To determine at which thickness of a film with (10-10) faces the band gap of HgS (wurtzite) comes to 0.599 eV (within 0.030 eV), we performed a series of r2SCAN calculations with GPAW. Runs can be carried out only at 3.6, 7.2, 10.8 and 14.4 Å, with no intermediate settings.

The first run, at 3.6 Å, gives 1.203 eV.

With the first run placed at one end of the range of settings and its result too high, all remaining candidates lie on a single side. Among them, 7.2 Å comes next, and it gives 0.949 eV.

The last step went in the right direction but not far enough, so we continued further to 10.8 Å, which gives 0.754 eV.

The value approaches the target but does not yet reach it. Going further, to 14.4 Å, gives 0.599 eV.

This value is within the tolerance, so the search ends after four runs.